The question addressed here is at which biaxial strain in the (001) plane the density of SrCaTi2O6 (I-42m) reaches 4.734 g/cm³, within 0.010 g/cm³, and it is answered by PBEsol calculations in VASP 6.6.1. Calculations are available only at -1.6, -0.8, 0, +0.8 and +1.6 %, so the answer can be given only in terms of these settings.

A first calculation at 0 % gives a value of 4.634 g/cm³. The value obtained so far is too low, and since stretching a crystal usually lowers its density, the next run was placed at -1.6 %, which gave 4.732 g/cm³. With this value inside the tolerance, the search is complete, having taken two runs in total.